Finding the biaxial strain in the (001) plane that gives Ba2TiSnO6 (Pmm2) a target in-plane stress

Here we search for the biaxial strain in the (001) plane that brings the in-plane stress of Ba2TiSnO6 (Pmm2) to 5.4 GPa within 0.6 GPa, using PBE in VASP. Only -2, -1, +1 and +2 % can be chosen as settings for a run.

Our first calculation is at −1 %. It gives −2.9 GPa. At this point the value is too low. Recall that more stretching needs more tensile stress. Following this, we move to +1 %, which gives 2.7 GPa. A linear estimate from the last two runs puts the target near +2.0 %. We run at +2 %, the closest available setting, and get 5.1 GPa. Since this lies within the tolerance, we stop here.

For reference, all of these runs are collected here in the order they were carried out.

| strain (%) | in-plane stress (GPa) |
|---|---|
| −1 | −2.9 |
| 1 | 2.7 |
| 2 | 5.1 |